In this example we had 13 crystals of four elements and wanted to find one with an effective electron mass of 0.52 mₑ, within 0.07 mₑ. We calculated the effective electron mass with PBEsol in SIESTA 5.4.2, one candidate at a time. We began by looking up the minimum direct gap of each candidate, which earlier calculations had already provided. These values are collected here.

```
candidate            minimum direct gap (eV)
Ba3ZrHf2O9 (P4/mmm)                    3.421
TaAu3Te2Se2 (Cmm2)                     1.312
LiTlGeF6 (F-43m)                       4.358
Ga5InAs4P2 (R3)                        0.554
Ba4NaSb3O (I4/mcm)                     0.934
HfSiCO6 (P1)                           4.548
Cs2NaGaCl6 (P4/mmm)                    0.944
Ba2TaAlO6 (P4/mmm)                     1.251
CdAgPO4 (Cmcm)                         1.683
ScCdPS (R3m)                           2.061
ZnIn4CdO8 (F-43m)                      1.079
Li12WMoN8 (P-4m2)                      2.898
Al2In4AsP5 (Pmm2)                      1.120
```

Our choice was guided by earlier results for crystals of four elements. In those, a larger minimum direct gap had mostly come with a larger effective electron mass. Our first calculation was for Li12WMoN8, which gave 2.71 mₑ. The last value was too high, so we looked for a smaller minimum direct gap. With 0.554 eV, Ga5InAs4P2 fit, and it gave 0.06 mₑ. A straight line through the last two results put the target at a minimum direct gap of about 0.961 eV. Of the candidates left, Cs2NaGaCl6 came nearest (0.944 eV), and it gave 0.60 mₑ. From a linear estimate through the last two points, the target lay near a minimum direct gap of 0.886 eV. The nearest candidate left was Ba4NaSb3O, with 0.934 eV. Its result was 0.46 mₑ. The value lay within the tolerance, so this crystal was the one, and the search was complete after four runs.